In-plane stress of AlIn3N4 (Pm) as a function of biaxial strain in the (001) plane

Which biaxial strain in the (001) plane gives AlIn3N4 (Pm) an in-plane stress of −8.4 GPa, within 0.8 GPa? This is found by calculation, with r2SCAN in VASP 6.6.1. Calculations are limited to -3, -1.5, +1.5 and +3 %.

The first run, at −1.5 %, gives −4.1 GPa. So far the result is too high. It is known that more stretching needs more tensile stress. The search therefore moves to −3 %, which gives −8.3 GPa. This lies close enough to the target of −8.4 GPa, and the search stops after two runs.